**Finding the biaxial strain in the (001) plane that gives HfTiPb2O6 (P4mm) a target strain normal to the plane**

At what biaxial strain in the (001) plane does HfTiPb2O6 (P4mm) reach a strain normal to the plane of 1.257 %, to within 0.300 %? To find out, we run PBEsol calculations in CP2K 2026.2 at several settings. The set of settings that can be run is fixed to -2, -1, +1 and +2 %.

Our first setting is +1 %, which gives −1.079 %. The result so far is too low. Since a crystal that is stretched in a plane usually gets thinner across it, the next run moves to −2 %, which gives 3.195 %. Drawing a straight line through the last two points puts the target near −0.6 %. We run at −1 %, the closest setting we can use, and get 1.336 %. This meets the target within the tolerance. The search took three runs in total.